For Na2S (antifluorite), we look for the biaxial strain in the (001) plane that gives a density of 1.859 g/cm³ (within 0.005 g/cm³). Calculations with PBEsol in ABINIT will tell us. Runs are possible at -2, -1, 0, +1 and +2 %, and at no other setting.

Run one, at +2 %, gives 1.832 g/cm³.

We are too low at the moment. Recall that stretching a crystal usually lowers its density. This points us to 0 %, which gives 1.884 g/cm³.

A linear estimate from the last two runs puts the target near +1.0 %. We take the closest setting we have, +1 %. The result is 1.858 g/cm³.

That is within the tolerance, so the search ends.